We want to find, among 13 cadmium-doped crystals, a crystal whose change in volume per atom is 0.6 %, allowing 0.1 %. The change in volume per atom is calculated for one candidate after another with PBEsol in Quantum ESPRESSO 7.5.

For each candidate the distance to the site's neighbours is known from earlier calculations, and the values are as follows.

| candidate | crystal structure | defect | mean distance to neighbours (Å) |
|---|---|---|---|
| La2ScAlO6 | R-3 | Cd-doped, cell of 40 atoms | 2.1481 |
| Rh | fcc | Cd-doped, cell of 27 atoms | 2.7245 |
| LiZn3SbO6 | R-3c | Cd-doped, cell of 44 atoms | 2.3243 |
| AlGaInAs3 | P3m1 | Cd-doped, cell of 24 atoms | 2.6012 |
| LiZnN | half-Heusler | Cd-doped, cell of 48 atoms | 2.2845 |
| Ti2Zn | I4/mmm | Cd-doped, cell of 27 atoms | 2.8565 |
| V3Au | Pm-3n | Cd-doped, cell of 32 atoms | 2.7181 |
| GaN | wurtzite | Cd-doped, cell of 36 atoms | 2.1699 |
| AlRu | CsCl type | Cd-doped, cell of 32 atoms | 2.6405 |
| AlF3 | R-3c | Cd-doped, cell of 32 atoms | 2.0892 |
| TaCu3S4 | P-43m | Cd-doped, cell of 32 atoms | 2.5737 |
| Na3LiI4 | P-43m | Cd-doped, cell of 32 atoms | 3.1000 |
| Na3AgO | Pm-3m | Cd-doped, cell of 35 atoms | 3.3483 |

Among cadmium-doped crystals, a larger distance to the site's neighbours has mostly gone with a smaller change in volume per atom in earlier results. We use this to decide which candidate to try.

The first candidate is Cd-doped LiZn3SbO6, and its change in volume per atom comes out as 3.3 %. The result exceeds the target. Next comes Cd-doped Na3LiI4, with a larger distance to the site's neighbours of 3.1000 Å, and it gives 2.2 %. That is too high, so we turn to a crystal with a larger distance to the site's neighbours: Cd-doped Na3AgO, whose distance to the site's neighbours is 3.3483 Å. It gives 0.6 %. This crystal satisfies the requirement, and we can stop after three runs.